The task is to find the pressure at which Ge3SnTe2S2 (P4/mmm) has a mean nearest-neighbour distance of 2.851 Å, to within 0.001 Å. The calculations use r2SCAN in VASP. Keep in mind that runs exist only for 0, 0.5, 1, 1.5 and 2 GPa, so the answer must be one of these settings.

Run one is made at 0 GPa. It gives 2.859 Å.

Because pressure usually brings the atoms closer together, a result that is too high tells us which side to search on. The next run uses 1 GPa and gives 2.843 Å.

A linear estimate from the last two results puts the target near 0.50 GPa. We run the closest available setting, 0.5 GPa, and obtain 2.850 Å.

This meets the target within the tolerance, and the search stops after three runs.